This section describes a search among 13 crystals of two elements for a minimum direct gap of 5.667 eV, within a tolerance of 0.200 eV. Each candidate was calculated in turn with PBE0 as implemented in PySCF 2.15.1. The geometries entering these calculations come from a prior relaxation with LDA. The following table gives the known mean atomic mass of each candidate.

| candidate | structure | mean atomic mass (u) |
|---|---|---|
| SiSn | wurtzite | 73.40 |
| CaO | rock salt | 28.04 |
| CaS | rock salt | 36.07 |
| CaSe | rock salt | 59.52 |
| SrO | rock salt | 51.81 |
| ZnO | rock salt | 40.69 |
| HfC | zinc blende | 95.25 |
| SiC | zinc blende | 20.05 |
| CaTe | rock salt | 83.84 |
| InAs | wurtzite | 94.87 |
| AlAs | wurtzite | 50.95 |
| SiSn | Pmma | 73.40 |
| SiGe7 | P3m1 | 67.06 |

In earlier results for crystals of two elements, the mean atomic mass and the minimum direct gap mostly move in opposite directions, so that a higher mean atomic mass goes with a smaller minimum direct gap. We use this to pick candidates.

We started with SiGe7, which gives 1.324 eV. The result falls short of the target, which points to a crystal with a lower mean atomic mass. For SiC, with 20.05 u, the value is 6.539 eV. From the last two results, a straight line suggests a mean atomic mass of about 27.91 u. The nearest candidate still available is CaO, with 28.04 u, and its result is 6.827 eV. For CaO, the value moved away from the target instead of toward it. Clearly the mean atomic mass is not the only factor, but the search goes on. Since the result is too high, we moved to a higher mean atomic mass and calculated CaS (36.07 u), obtaining 5.506 eV. With this result, the crystal is identified after four runs.